Candidates among films that contain tellurium for a specified ionisation energy

This brief looks among 14 films that contain tellurium for one with an ionisation energy of 5.30 eV, with a tolerance of 0.05 eV. Runs use LDA in SIESTA 5.4.2, one candidate at a time. All calculations start from structures relaxed with PBEsol.

Earlier calculations give the band gap of each candidate:

| candidate | crystal structure | film | band gap (eV) |
|---|---|---|---|
| MnZnCdTe3(010) | Imm2 | 4.4 Å | 0.541 |
| Zn3Hg2Te5(100) | I-4m2 | 6.6 Å | 1.323 |
| GeSnTe2(110) | P4/mmm | 12.2 Å | 0.344 |
| Mg5Zn10Te9Se6(100) | – | 11 Å, Se at the surface | 1.653 |
| Na2CdSnTe4(100) | I-42m | 8.2 Å | 0.993 |
| Mg2TeS(11-20) | P3m1 | 8.6 Å | 2.571 |
| PdPtTe4(010) | P2_1/c | 6.8 Å | 0.207 |
| Mg5TeS4(100) | I-4m2 | 6.2 Å | 1.849 |
| ZnTe(10-10) | P6_3mc | 11.1 Å | 1.379 |
| Ge3TeSeS(010) | Cm | 7.9 Å | 0.761 |
| MgCd3Te4(11-20) | R3m | 9.2 Å | 1.747 |
| MgTe(11-20) | wurtzite | 9.1 Å | 2.768 |
| Hg3Te2Se(11-20) | P3m1 | 4.5 Å | 1.636 |
| GeSnTeSe(11-20) | R3m | 6.3 Å | 0.435 |

Guide for the choice: in earlier results for films that contain tellurium, crystals with a larger band gap have mostly had a higher ionisation energy. My first run is for PdPtTe4(010). The ionisation energy is 5.05 eV. Since the value falls short, I move to a larger band gap and choose MnZnCdTe3(010) (0.541 eV). The result is 4.88 eV. Contrary to the rule of thumb, the result for MnZnCdTe3(010) drifted away from the target. The band gap is not the only factor. Since the value falls short, I move to a larger band gap and choose Zn3Hg2Te5(100) (1.323 eV). The result is 5.07 eV. From a straight line through the two latest results, the target lies near a band gap of 2.270 eV. Mg2TeS(11-20), with 2.571 eV, is closest and gives 5.87 eV. A straight line through the last two results puts the target at a band gap of about 1.682 eV. Of those left, Mg5Zn10Te9Se6(100) comes nearest (1.653 eV), and it gives 5.57 eV. The result is above the target. Next is ZnTe(10-10), whose band gap is smaller at 1.379 eV. It gives 5.32 eV. This crystal meets the target, which ends the search after six runs.